For NaCuS (P4/nmm), we look for the biaxial strain in the (001) plane that brings the minimum optical phonon frequency to 81.80 cm⁻¹, to within 1.00 cm⁻¹, using PET-MAD-S 1.6 calculations in UPET. For this, the options are 0, +1, +2 and +3 %, with nothing outside that list.

The first run, at 0 %, gives 93.26 cm⁻¹. Run one used an extreme setting, and its value was too high. That leaves settings on one side only, and +2 % comes next, giving 82.09 cm⁻¹. This result is within tolerance, and the search is done.